We look for the strain along [11-20] under uniaxial stress at which Li (hcp) has a transverse strain of -0.66 %, within 0.07 %. The runs use MEAM in LAMMPS 22 Jul 2025. Runs can be carried out at -2, -1, +1 and +2 % and at no other setting.

First run: +1 %, result -0.34 %. The value so far is too high. Since a crystal that is stretched in one direction usually shrinks across it, the next run uses +2 %. It gives -0.70 %. This meets the target -0.66 % within the tolerance. The search ends, having taken two runs. Interpolation places exactly -0.66 % at roughly +1.89 %.